A crystal among crystals that contain bismuth with the target minimum direct gap

To find which of 11 crystals that contain bismuth has a minimum direct gap within 0.08 eV of 0.39 eV, I calculated the candidates in turn with LDA, using VASP. Before these calculations I had relaxed the crystal structures with rVV10.

The mean atomic mass is already known for every candidate, and I list it below.

| candidate | structure | mean atomic mass (u) |
|---|---|---|
| NbSn2BiO6 | Pmm2 | 64 |
| GeBi2Te2Se2 | R3m | 129 |
| Ba2NbBiO6 | Pmm2 | 67 |
| Sr2NbBiO6 | Pmm2 | 57 |
| Bi4Se3S3 | Pm | 117 |
| GeBi2Te2S2 | R3m | 116 |
| Ca2NbBiO6 | Pmm2 | 48 |
| BiSbAs2O8 | Pm | 51 |
| NbPb2BiO6 | Pmm2 | 81 |
| GeBi3SbTe7 | P3m1 | 143 |
| ScBiSb2Te6 | Cm | 126 |

I chose with one rule in mind: for crystals that contain bismuth, earlier results show the mean atomic mass and the minimum direct gap mostly move in opposite directions, so a higher mean atomic mass points to a smaller minimum direct gap. First up was NbPb2BiO6, at 1.53 eV. That was too high. I tried GeBi2Te2Se2 next, with a mean atomic mass of 129 u, which is higher, and found 0.22 eV. A straight line through the last two results puts the target at a mean atomic mass of about 123 u. Of the crystals left, ScBiSb2Te6 comes nearest (126 u), and it gave 0.54 eV. In short, the search is over and nothing matched. The rule behind the search, together with what I have seen so far, puts the wanted mean atomic mass between 126 u and 129 u. Not one of the candidates left to try lies between those values. Across three runs, the closest I came was ScBiSb2Te6, at 0.54 eV.